Finding the biaxial strain in the (10-10) plane at which Ti2MnNiO6 (R3) reaches a target band gap

The band gap of Ti2MnNiO6 (R3) should come to 0.416 eV, within 0.007 eV. Calculations in the unnamed plane-wave code with PBE show at which biaxial strain in the (10-10) plane this happens. Runs are possible only at -3, -2, -1 and 0 %.

Starting at 0 %, the calculation returns 0.452 eV. The first run uses the setting at one end of the range and gives a value that is too high. Only settings on one side remain, so -2 % comes next. It gives 0.364 eV.

The last two runs, joined by a straight line, point to about -0.8 %. The next run, at -1 %, the nearest available setting, gives 0.412 eV. With this result inside the tolerance, the search ends. It takes three runs in all.